For a set of 15 crystals of two elements, a candidate with a band gap of 8.087 eV, within 0.300 eV, was sought. The calculations were performed with VASP 6.6.1 and B3LYP, one candidate at a time. The atomic positions and cell parameters had been optimized with PBEsol before these calculations were performed.

Values of the mean atomic mass, available for all candidates beforehand, are collected below.

<table>
<tr><th>candidate</th><th>mean atomic mass (u)</th></tr>
<tr><td>ZrO2 (P4_2/nmc)</td><td>41.1</td></tr>
<tr><td>GeO2 (rutile)</td><td>34.9</td></tr>
<tr><td>SiGe3 (P3m1)</td><td>61.5</td></tr>
<tr><td>As2O3 (Pccn)</td><td>39.6</td></tr>
<tr><td>GeO2 (P3_121)</td><td>34.9</td></tr>
<tr><td>HfO2 (P3_121)</td><td>70.2</td></tr>
<tr><td>SnO2 (P6_222)</td><td>50.2</td></tr>
<tr><td>GeO2 (Pbcn)</td><td>34.9</td></tr>
<tr><td>Al2O3 (R-3)</td><td>20.4</td></tr>
<tr><td>AlSb (zinc blende)</td><td>74.4</td></tr>
<tr><td>Ta2O5 (Pbam)</td><td>63.1</td></tr>
<tr><td>OsSi (P2_13)</td><td>109.2</td></tr>
<tr><td>Sb2Se5 (P2_1/c)</td><td>91.2</td></tr>
<tr><td>NaF (rock salt)</td><td>21.0</td></tr>
<tr><td>SnC (wurtzite)</td><td>65.4</td></tr>
</table>

For crystals of two elements, earlier results indicate that the band gap is mostly smaller when the mean atomic mass is higher. This relation was applied in selecting the candidates.

1. For SiGe3, the first candidate, the band gap was calculated as 1.236 eV.
2. The result lay below the target. Accordingly, a candidate with a lower mean atomic mass was selected, namely Al2O3 (20.4 u), which gave 8.108 eV.

This crystal is therefore the one that was sought, and the search was ended.